This section searches 11 crystals that contain gold for a heat capacity at 300 K of 25.43 J/(K·mol of atoms) within 0.09 J/(K·mol of atoms), calculating one candidate at a time with PET-OMAD-S in UPET 0.3.1.

Known values of the mean atomic mass for the candidates are as follows.

| candidate | mean atomic mass (u) |
|---|---|
| LuAu2 (I4/mmm) | 189.64 |
| TiAlAu2 (Heusler) | 117.20 |
| Y3Cu2Au (P-3m1) | 98.46 |
| ScAuSi (half-Heusler) | 90.00 |
| CuAuSn (I4/mmm) | 126.41 |
| CdAu3 (Cu3Au type) | 175.83 |
| Li2AuSn (F-43m) | 82.39 |
| CsAu3Se2 (P-3m1) | 146.96 |
| Ta3Au (Pm-3n) | 184.95 |
| CdAu (Pmma) | 154.69 |
| MgAu (CsCl type) | 110.64 |

In earlier results for crystals that contain gold, the mean atomic mass and the heat capacity at 300 K mostly rise together, a higher mean atomic mass corresponding to a higher heat capacity at 300 K. This trend directs the search.

The first calculation, for CsAu3Se2, yields a heat capacity at 300 K of 24.52 J/(K·mol of atoms). Being below the target, the result points to a crystal with a higher mean atomic mass. For LuAu2, with 189.64 u, the calculation gives 25.35 J/(K·mol of atoms). This crystal is therefore the one sought, and the search ends.